For K2O (antifluorite), at which strain along [111] under uniaxial stress does the volume per atom come to 21.25 Å³ within 0.01 Å³? This is settled by PET-OMAD-S calculations in UPET. For reference, the available settings are -1.6, -0.8, 0, +0.8 and +1.6 %, and no others.

Starting at 0 %, the result is 21.16 Å³. +1.6 % was chosen next because stretching a crystal usually gives it more volume and the last value was too low. It comes out at 21.25 Å³. +1.6 % gives 21.25 Å³, close enough to 21.25 Å³. Search closed after two runs.